Goal: find among 11 crystals that contain zinc one with an effective electron mass of 0.19 mₑ within 0.01 mₑ. Candidates are calculated one after another using PBEsol in Quantum ESPRESSO.

The minimum direct gap of each candidate is known from earlier calculations. The table below lists them.

| candidate | structure | minimum direct gap (eV) |
|---|---|---|
| Zn2TeSe | Pmn2_1 | 0.791 |
| Zn7Se6S | Imm2 | 1.273 |
| Ca2ZnCl2O2 | I4/mmm | 3.110 |
| Na2Zn2O3 | P2_1/c | 1.071 |
| Mg3ZnSi4P8 | P1 | 1.532 |
| MgZn4O5 | P6_3mc | 1.033 |
| ZnS | zinc blende | 2.095 |
| Zn5TeSe2S2 | I-4m2 | 1.085 |
| Zn2InPN4 | I-4 | 1.884 |
| Zn2Pb2Te2SeS | P3m1 | 1.266 |
| ZnSiO3 | Pnma | 3.800 |

Guide for this search: among crystals that contain zinc, those with a larger minimum direct gap mostly have a larger effective electron mass. This comes from earlier results.

Starting candidate: Mg3ZnSi4P8, with 0.32 mₑ. The result is above the target. MgZn4O5 has a smaller minimum direct gap (1.033 eV) and is tried next. It gives 0.19 mₑ. The target was 0.19 mₑ. This crystal meets it. No further candidates are needed.